Finding the biaxial strain in the (010) plane that gives Si2SnO6 (C2) a chosen volume per atom

Here the biaxial strain in the (010) plane serves as the setting to be tuned. The goal is a volume per atom of 15.499 Å³ for Si2SnO6 (C2), within 0.060 Å³, as calculated with MACE-MPA-0 in MACE. Runs could be carried out at -2.4, -1.2, 0, +1.2 and +2.4 % and at no other setting.

The search begins at 0 %, which gives 14.895 Å³. It is known that stretching a crystal usually gives it more volume. With the current value too low, this fixes the side on which the next setting lies. The run at +1.2 % gave 15.202 Å³. Drawing a straight line through the last two points places the target near +2.4 %. At +2.4 %, the nearest setting, the result is 15.518 Å³. This result lies within the tolerance, so the search ends here.

The complete set of runs is given below in the order of execution.

| strain (%) | volume per atom (Å³) |
|---|---|
| 0 | 14.895 |
| 1.2 | 15.202 |
| 2.4 | 15.518 |